At what thickness of a film with (10-10) faces does Ta2N (CdI2 type) reach a density of states near the Fermi level of 0.589 states/eV per atom, to within 0.010 states/eV per atom? I run r2SCAN calculations in GPAW 26.7.0 to answer that. Before these calculations, PBE serves to relax the crystal structures. Keep in mind that the setup allows 5.4, 8.1, 10.8 and 13.4 Å and nothing else.

My first run is at 13.4 Å. It gives 0.541 states/eV per atom. A value below the target came from the very first run, which used an extreme setting. Only the settings on the opposite side are left, and 10.8 Å is tried next, giving 0.563 states/eV per atom. That is the right direction, but not yet far enough. At 8.1 Å, further on, I get 0.595 states/eV per atom. That is within the tolerance, and the search stops here.

The table below lists all the runs I describe above, in the order I ran them.

| thickness (Å) | DOS within 0.2 eV of the Fermi level (states/eV per atom) |
|---|---|
| 13.4 | 0.541 |
| 10.8 | 0.563 |
| 8.1 | 0.595 |